Problem: at which biaxial strain in the (10-10) plane does the band gap of InAs (wurtzite) reach 0.26 eV, within 0.01 eV? We answer this with HSE06 calculations in VASP. Calculations are available only at the following settings: -0.8, 0, +0.8 and +1.6 %.

We begin at 0 % and obtain 0.47 eV.

One run cannot show whether to increase or decrease the setting, and the value is too high. At −0.8 % we obtain 0.51 eV.

That step went the wrong way, so the next run is at +0.8 %, on the other side. It gives 0.36 eV.

Next, a straight line through the two latest points suggests about +1.87 %. The nearest available choice, +1.6 %, yields 0.26 eV.

This is within the tolerance, so the search ends.